Among 11 crystals that contain sulfur, one with a mean nearest-neighbour distance of 2.655 Å ± 0.050 Å is to be found. PBEsol calculations in VASP 6.6.1 are made for one candidate at a time. Already available for all candidates is the mean atomic mass, as listed below.

\begin{tabular}{lrr}
\hline
candidate & structure & mean atomic mass (u) \\
\hline
Cd4S3O & Pm-3m & 70 \\
Ba4S3O & Pm-3m & 83 \\
GaIn2Cu3Se3S3 & P31m & 69 \\
ZnHgS2O8 & Pm & 38 \\
Ag6CS & P-6m2 & 86 \\
Te8S & C2 & 117 \\
Zn8Se5S3 & R3m & 63 \\
CsHSO4 & P2\_1/c & 33 \\
CeTiS2 & R-3m & 63 \\
NiGeS2 & P-3m1 & 49 \\
Na6AsPS8 & P-4 & 31 \\
\hline
\end{tabular}

The candidates were chosen with the help of a trend seen in earlier results for crystals that contain sulfur: where the mean atomic mass is higher, the mean nearest-neighbour distance is mostly larger as well. NiGeS2 is calculated first, and its mean nearest-neighbour distance comes out as 2.420 Å. Too low a value is found, so the search moves to a higher mean atomic mass. For CeTiS2, with 63 u, 2.565 Å is obtained. Following a straight line through the last two results, a mean atomic mass of about 72 u should fit. Cd4S3O, with 70 u, is the nearest remaining and gives 2.631 Å. Since the result lies within the tolerance of the target, the search among the crystals is ended here, after three runs.